The question is which of 9 crystals with the fluorite structure has an effective hole mass of 2.0 mₑ, within 0.1 mₑ. The effective hole mass is calculated for one candidate at a time with PBE in Quantum ESPRESSO 7.5.

Values of band gap, known for each candidate from previous calculations, are summarised in the following table.

\begin{tabular}{lr}
\hline
candidate & band gap (eV) \\
\hline
BaCl2 & 5.487 \\
CaCl2 & 4.876 \\
SrH2 & 0.904 \\
CaF2 & 7.142 \\
ZrO2 & 3.322 \\
SrI2 & 3.178 \\
PbCl2 & 3.420 \\
SrCl2 & 5.239 \\
MgF2 & 6.167 \\
\hline
\end{tabular}

Earlier results for crystals with the fluorite structure show that those with a larger band gap mostly have a larger effective hole mass. This was used to guide the choice of candidates.

A first calculation for SrI2 yields 0.6 mₑ.

Too low a value is found, so the search moves to a larger band gap. For CaF2, with 7.142 eV, 2.0 mₑ is obtained.

Since the result lies within the tolerance of the target, the search among the crystals is ended here, after two runs.